# Control of minimum direct gap in MgZnS2 (P-4m2) by biaxial strain in the (001) plane

For MgZnS2 (P-4m2), we seek the biaxial strain in the (001) plane that yields a minimum direct gap of 3.097 eV to within 0.008 eV, by means of SCAN calculations in VASP 6.6.1. Runs are available exclusively at -0.75, 0, +0.75 and +1.5 %, and no intermediate settings were examined.

An initial run at 0 % yields 3.232 eV. With the result too high and only one point available, the trend cannot be inferred, so we also calculate at +1.5 %, obtaining 3.102 eV. The target is reproduced within the tolerance, and the search terminates at this point.